### Searching films with (10-10) faces for a target surface energy

In this example we search 10 films with (10-10) faces for a surface energy of 3.264 J/m², allowing 0.100 J/m², and we calculate the surface energy of one candidate at a time with PET-OMAD-S in UPET.

From earlier calculations we already know the mean nearest-neighbour distance of each candidate, as listed in the following table.

| candidate | crystal structure | film | mean nearest-neighbour distance (Å) |
|---|---|---|---|
| Fe(10-10) | hcp | 12.8 Å | 2.36 |
| AuPd(10-10) | R-3m | 6.5 Å | 2.73 |
| TiTaC2(10-10) | R-3m | 5.4 Å | 2.02 |
| ZrMo2N3(10-10) | P6_322 | 8.7 Å | 2.11 |
| HfNbC2(10-10) | R-3m | 4.6 Å | 2.08 |
| Ti3CN2(10-10) | P-3m1 | 5.2 Å | 1.93 |
| LiMg2(10-10) | P-3m1 | 8.2 Å | 3.04 |
| Pb6SeS5(10-10) | P-3m1 | 3.7 Å | 2.64 |
| ZrTiN2(10-10) | R-3m | 4.5 Å | 1.99 |
| V2AlC(10-10) | P6_3/mmc | 7.5 Å | 2.14 |

Within films with (10-10) faces, earlier results show that a lower surface energy is mostly found together with a larger mean nearest-neighbour distance, and we let this guide the choice.

1. We start with AuPd(10-10), whose surface energy comes out as 1.505 J/m².
2. Since the value is too low, the search turns to a smaller mean nearest-neighbour distance, choosing V2AlC(10-10) (2.14 Å). It gives 3.176 J/m².

Since this is within the tolerance of the target, this crystal is the one we were looking for.